Which biaxial strain in the (111) plane brings the c-axis lattice thermal conductivity at 300 K of SrO (rock salt) to 14.15 W/(m K), within 0.20 W/(m K)? Calculations with PET-MAD-S 1.6+D3(BJ), carried out in UPET, settle this. Runs are possible at -1, -0.5, +0.5 and +1 % and at no other setting.

Starting at +1 %, we obtain 13.12 W/(m K).

With the first run at the edge of the range and its value too low, one side of the range is closed. The next run is at −0.5 %. Its value is 16.59 W/(m K).

By a linear estimate, the target lies at about +0.55 %. The closest setting we can use is +0.5 %, which gives 14.25 W/(m K).

The result falls within the tolerance around the target. The search is complete after three runs.